**The shear strain between [001] and [110] at which C (diamond) attains a given minimum direct gap**

Calculations with LDA in the unnamed plane-wave code serve to find the shear strain between [001] and [110] at which the minimum direct gap of C (diamond) equals 5.269 eV within 0.030 eV. No settings other than 0, +1.12, +2.25 and +3.38 % were accessible to the calculations.

The first run, at 0 %, gives 5.626 eV.

The value from the first run, made at an extreme setting, exceeds the target. With the search thus confined to one side, +1.12 % follows and gives 5.443 eV.

Drawn through the last two runs, a straight line meets the target at about +2.2 %. The next run is at +2.25 %, the nearest setting, and gives 5.253 eV.

This falls within the tolerance, which concludes the search.